You wanted to know at which biaxial strain in the (111) plane InAs (rock salt) has a density of 6.88 g/cm³, to within 0.01 g/cm³. I ran SCAN in GPAW at several settings to find out. The setup allows runs at -0.8, 0, +0.8 and +1.6 %, but not at any other setting.

Starting at 0 %, the calculation gave 6.94 g/cm³. With the current value too high, and given that stretching a crystal usually lowers its density, the sensible next step was +1.6 %. It produced 6.83 g/cm³.

Going by a straight line through the last two points, about +0.87 % should hit the target. The nearest setting, +0.8 %, gave 6.88 g/cm³. Since that falls inside the tolerance, no further runs were needed. In total it took three runs.